To find where the lattice parameter c of Ga3Sb3As4P2 (Cm) equals 9.8363 Å within 0.0005 Å, we vary the share of Ga replaced by Al and calculate each setting with rev-vdW-DF2 in VASP. We compute this quantity only at 0, 33.3, 66.7 and 100 %.

The search begins at 66.7 %, which yields 9.8418 Å. This is too high, and a single run does not show which way to go, so we add a second run at 100 %, which gives 9.8525 Å. This moves away from the target. Turning to the other side, we run at 33.3 % and obtain 9.8373 Å. This moves toward the target without reaching it. A further step to 0 % gives 9.8361 Å. With this value inside the tolerance around the target of 9.8363 Å, the search concludes.